### Screening crystals of space group R-3m for a target formation energy

The task is to find which of 15 crystals of space group R-3m has a formation energy of -1.677 eV/atom, within 0.090 eV/atom. The formation energy is calculated for one candidate at a time with PBEsol in Quantum ESPRESSO. Already known for every candidate is the mean atomic mass, listed here:

```
candidate    mean atomic mass (u)
K5BrCl4                      41.7
Al4Ag                        43.2
Cs2LiScCl6                   53.0
Nb4CN3                       53.2
Mo2P2O                       54.0
ZrSiO4                       30.6
Co2PtRh                     104.0
Pb7Se3S4                    129.7
Rh4SnAs                     100.9
Mg3ZnSn2O8                   36.0
ZrTa2Nb2N5                   70.9
ZrTiN2                       41.8
NbCr4C5                      36.1
MgNiO2                       28.7
Cs4NbGaCl12                  62.2
```

The choice of candidate follows a trend from earlier results for crystals of space group R-3m: where the mean atomic mass is higher, the formation energy is mostly higher as well.

First calculated is K5BrCl4. Its formation energy comes out as -1.976 eV/atom. Too low. The next candidate, Cs2LiScCl6, has a higher mean atomic mass of 53.0 u and gives -2.167 eV/atom. Against expectation, Cs2LiScCl6 moves the result away from the target. Since mean atomic mass does not account for everything, the search proceeds. Since the value is below the target, a crystal with a higher mean atomic mass is chosen next. This is ZrTa2Nb2N5, at 70.9 u, and it gives -1.323 eV/atom. Drawing a straight line through the last two results places the target near a mean atomic mass of 63.4 u. Next is Cs4NbGaCl12 (62.2 u), which gives -1.682 eV/atom. The result is close enough to the target, and the search stops at this crystal.